### Screening crystals that contain germanium for a target band gap

The task is to find, among 16 crystals that contain germanium, a crystal whose band gap is 3.988 eV, with a tolerance of 0.200 eV. Each candidate is calculated in turn using HSE06@PBE in GPAW 26.7.0. The calculations use structures that had previously been relaxed with PBE. The table below gives the mean atomic mass of each candidate, which is known in advance.

| candidate | structure | mean atomic mass (u) |
|---|---|---|
| NaLiGe2 | C2/c | 43.80 |
| Si3GeO8 | Pmmm | 23.74 |
| Si3Ge2Sn | Imm2 | 58.04 |
| SiGe2SnS5 | Cm | 50.26 |
| Ge5SnN8 | F-43m | 42.42 |
| Si4GeSnN8 | Pm | 29.70 |
| HfGeSn2O8 | Cm | 51.38 |
| Ga4GeO8 | C2/m | 36.89 |
| HfGe5N8 | F-43m | 46.69 |
| GeSnSb4S8 | Cm | 66.78 |
| GeSnO3 | R32 | 47.87 |
| Li8SiGeO8 | Amm2 | 15.79 |
| Cs2GePbI6 | P4/mmm | 130.71 |
| Rb2GeF6 | Fm-3m | 39.73 |
| SiGe2PbS5 | Cm | 60.09 |
| Si2Ge | I-4m2 | 42.93 |

Among crystals that contain germanium, a higher mean atomic mass has mostly gone together with a smaller band gap in earlier results, and this is used to choose among the candidates. Starting with NaLiGe2, we obtain a band gap of 0.551 eV. Since the value falls short of the target, the next candidate should have a lower mean atomic mass. This is Si3GeO8, at 23.74 u, which yields 5.649 eV. Assuming a straight line through the last two results gives an estimated mean atomic mass of 30.28 u. Of the candidates still open, Si4GeSnN8, with 29.70 u, is closest. It gives 4.047 eV. That matches the target, 3.988 eV, and the search ends here.